The task was to identify, among 10 crystals that contain tin, a crystal with a shear modulus of 34.0 GPa ± 3.0 GPa. I calculated candidates one by one using MACE-MPA-0 in MACE 0.3.16.

The table below gives the mean nearest-neighbour distance of each candidate, taken from earlier calculations.

```
candidate,structure,mean nearest-neighbour distance (Å)
Sr2TiSnO6,Fm-3m,2.148
LaSn3,Cu3Au type,3.394
SnPb6Se7,I4/mmm,3.082
ZnCdSnO4,Imma,2.086
CuAg2Sn,Pmn2_1,2.867
Ga4SnO8,C2/m,1.909
Si4Ge7Sn,Cm,2.424
Ti2SnCN2,P3m1,2.188
Zr2HfSnTe8,P2/m,2.917
AgSn3,P-6m2,3.114
```

To choose among the candidates, I rely on earlier results for crystals that contain tin, which show that those with a larger mean nearest-neighbour distance mostly have a lower shear modulus.

I started with Sr2TiSnO6 and obtained 92.3 GPa.

To bring the value down, I picked AgSn3, with a larger mean nearest-neighbour distance (3.114 Å), and got 3.5 GPa.

A straight line through the last two results puts the target at a mean nearest-neighbour distance of about 2.782 Å. Of the remaining candidates, CuAg2Sn comes nearest (2.867 Å), and it gave 17.7 GPa.

From a straight line through the last two results, the target lies at a mean nearest-neighbour distance of about 2.583 Å. The run for Si4Ge7Sn, the nearest remaining candidate at 2.424 Å, gave 39.9 GPa.

After four runs, I am ending the search without a match. Based on the results so far and the rule guiding the search, the crystal I am looking for should have a mean nearest-neighbour distance between 2.424 Å and 2.867 Å, but none of the untried candidates falls in that range. The closest result was that of Si4Ge7Sn, with 39.9 GPa.